Target: an effective hole mass of 0.358 mₑ, within 0.020 mₑ, among 11 crystals that contain mercury. Candidates are computed one by one using LAK in VASP 6.6.1. These calculations use structures relaxed with r2SCAN. Earlier calculations give the band gap of each candidate:

```
candidate     structure  band gap (eV)
MgHg3S4              Pm          0.847
MgCd4HgSe3S3         Cm          1.464
Zn4HgTe5            I-4          1.445
Cd4HgTe5            I-4          0.942
CdHgSeS            P3m1          0.468
AgHgAsS3             Cc          1.676
MgCd4HgSe6           Cm          1.286
Cd7HgSe8           P3m1          0.893
MgCd4HgSeS5          Cm          1.738
BaHgGeSe4          Ama2          1.816
Zn2Cd3HgTe6          Cm          0.948
```

Following earlier results for crystals that contain mercury, in which a larger band gap mostly came with a larger effective hole mass, the choice is made accordingly.

The first candidate is Zn2Cd3HgTe6, with an effective hole mass of 0.226 mₑ.

Since the value is too low, we pick MgCd4HgSe6 with its larger band gap (1.286 eV) and obtain 0.348 mₑ.

That matches 0.358 mₑ within tolerance, and this crystal is the one looked for, found after two runs.